Calculations with r2SCAN+D3(BJ) in VASP determine which shear strain between [1-100] and [11-20] brings the mean nearest-neighbour distance of PtSe2 (CdI2 type) to 2.5028 Å, within 0.0010 Å. Runs are possible only at the following settings: 0, +1.8, +3.6 and +5.4 %.

The first run, at 0 %, gives 2.5141 Å. Because the starting setting lies at the edge of the range and its result is too high, the remaining settings all lie on one side. Of these, +1.8 % is run next and yields 2.5071 Å. Fitting a straight line to the last two results puts the target near +2.9 %. The run is made at +3.6 %, the nearest available setting, and gives 2.5001 Å. Neither +1.8 % nor +3.6 % reaches the tolerance, although the target of 2.5028 Å lies between their results and the two settings are neighbours. The search therefore ends without a match. Closest: +3.6 %, with 2.5001 Å. By linear interpolation, the target would be reached at about +2.9 %.